**TiPt3 (Cu3Au type): biaxial strain in the (001) plane required for a given in-plane stress**

We look for the biaxial strain in the (001) plane at which TiPt3 (Cu3Au type) has an in-plane stress of -10.1 GPa, within 0.9 GPa. The runs use AM05 in SIESTA. The calculations are restricted to the settings -2.4, -1.2, +1.2 and +2.4 %.

The first run, at +1.2 %, gives 3.9 GPa. The current result is too high. It is known that more stretching needs more tensile stress. The search therefore moves to -1.2 %, which yields -5.2 GPa. A line through the last two points meets the target at about -2.5 %. The run at -2.4 %, the nearest setting, yields -10.7 GPa. The tolerance is met, so no further run is needed.